## Which strain along [0001] under uniaxial stress gives Zn5Se2S3 (R3m) the wanted volume per atom

I looked for the strain along [0001] under uniaxial stress at which the volume per atom of Zn5Se2S3 (R3m) comes to 20.961 Å³, within 0.008 Å³, using Stillinger-Weber in LAMMPS. Settings other than -2.25, -1.5, -0.75 and 0 % cannot be run.

The first run, at -2.25 %, gives 20.858 Å³. The value so far is too low. Since stretching a crystal usually gives it more volume, the next run was -0.75 %, which gave 20.962 Å³. This lies within the tolerance of the target, which ends the search.